### Target maximum zone-centre phonon frequency without LO shift among crystals that contain bromine

Task: find which of 12 crystals that contain bromine has a maximum zone-centre phonon frequency without LO shift of 317.2 cm⁻¹, within 20.0 cm⁻¹. The maximum zone-centre phonon frequency without LO shift is calculated for one candidate at a time with PBEsol in VASP 6.6.1.

Earlier calculations give the bulk modulus of each candidate:

```
candidate          structure  bulk modulus (GPa)
LaSc2S4Br             P4/mmm                57.2
PbBr2               fluorite                37.4
Au4BrN                 P-43m                78.0
CsGeI2Br              P4/mmm                23.0
Cs2IBrO6                  Cm                20.6
KBa2BrO6               Fm-3m                87.4
CsSrBr3     cubic perovskite                18.9
RbGe2AsBr2             P-6m2                36.1
InBr                    Cmcm                22.6
PbBrF                 P4/nmm                48.0
CsKIBr                  P4mm                10.1
RbCdBr3     cubic perovskite                29.6
```

The choice is guided by earlier results for crystals that contain bromine: a higher bulk modulus there mostly comes with a higher maximum zone-centre phonon frequency without LO shift.

1. Run 1: KBa2BrO6, giving 681.9 cm⁻¹.
2. The result lies above the target, so the search moves to a lower bulk modulus. LaSc2S4Br, at 57.2 GPa, gives 314.2 cm⁻¹.

This crystal is the match, found after two runs.